Target: a mean nearest-neighbour distance of 2.5451 Å for K2TaAgS4 (Fddd), within 0.0010 Å. Setting varied: thickness of a film with (010) faces. Method: PBE in VASP. Keep in mind that the calculations are available at 6.8, 10.1, 13.5 and 16.9 Å and at no other settings.

Starting at 16.9 Å, we obtain 2.5648 Å. Starting from an extreme setting, the first result was too high. Settings on that side are exhausted by definition, so we move inward to 13.5 Å. The result there is 2.5622 Å.

Since the last step moved toward the target without reaching it, we go further, to 10.1 Å, and obtain 2.5455 Å. That meets the target within the tolerance, which ends the search after three runs.